The following runs, performed with PBE in GPAW, seek the share of Te replaced by Se that brings the ionisation energy of MoTe2 (single layer) to 4.97 eV, with a tolerance of 0.02 eV. Calculations are available only at the following settings: 0, 33.3, 66.7 and 100 %.

The first run, at 100 %, gives 5.33 eV. At the extreme setting used first, the value was too high. This leaves only the settings on one side to be tried. The run at 33.3 % gives 4.97 eV. This lies within the tolerance around the target of 4.97 eV, and the search ends after two runs.